## Searching crystals that contain sulfur for a wanted mean nearest-neighbour distance

Among 8 crystals that contain sulfur, we look for one whose mean nearest-neighbour distance comes to 2.15 Å, with a tolerance of 0.01 Å. We compute the mean nearest-neighbour distance candidate by candidate, using r2SCAN+rVV10 in VASP 6.6.1. Each candidate comes with a known mean atomic mass, listed in the table below.

| candidate | mean atomic mass (u) |
|---|---|
| WMo3S8 (P-6m2) | 61 |
| Sb2S3 (R-3m) | 68 |
| MoSeS (P-6m2) | 69 |
| PtMoTe2S2 (P3m1) | 102 |
| SCl6 (Im-3m) | 35 |
| ZnSnS2 (P-6m2) | 62 |
| In2SeS (R3m) | 85 |
| ReWTe3S (P3m1) | 131 |

Among crystals that contain sulfur, a higher mean atomic mass mostly goes with a larger mean nearest-neighbour distance, according to earlier results. This guides which candidate I pick next.

1. The search opens with ReWTe3S, which gives 2.61 Å.
2. Since the last value is too high, the next candidate is ZnSnS2, with a lower mean atomic mass of 62 u. We obtain 2.42 Å.
3. With the result above the target, we turn to a lower mean atomic mass. The candidate SCl6 has a mean atomic mass of 35 u and gives 2.16 Å.

That is close enough to 2.15 Å, and the search ends with this crystal.